For Co2SiGe (P4/mmm), the strain along [110] under uniaxial stress is varied until the uniaxial stress equals 0.423 GPa within 0.040 GPa. Each run uses PET-OMat-S in UPET 0.3.1. Runs are possible only at the following settings: -2, -1, +1 and +2 %.

The search starts at +2 %, which gives 0.530 GPa. -1 % is chosen next because the value so far is too high and more stretching needs more tensile stress. It gives -0.427 GPa. The target lies between the results at -1 % and +2 %, so the next run is at +1 %, between them. It gives 0.349 GPa. Neither +1 % nor +2 % reaches the tolerance, although the target of 0.423 GPa lies between their results and the two settings are neighbours. The search therefore ends without a match. Closest: +1 %, with 0.349 GPa. By linear interpolation, the target would be reached at about +1.4 %.